**Tuning the density of LaAs (rock salt) by biaxial strain in the (001) plane**

We ask at which biaxial strain in the (001) plane the density of LaAs (rock salt) reaches 6.215 g/cm³, within 0.009 g/cm³. CHGNet 0.3.0 calculations in the chgnet package answer this. Calculations are available only at -3.6, -2.4, -1.2 and 0 %.

The search begins at -3.6 %, with a result of 6.307 g/cm³.

The value so far is too high. Since stretching a crystal usually lowers its density, the next run uses -2.4 %. It gives 6.221 g/cm³. The tolerance is met, and the search ends here.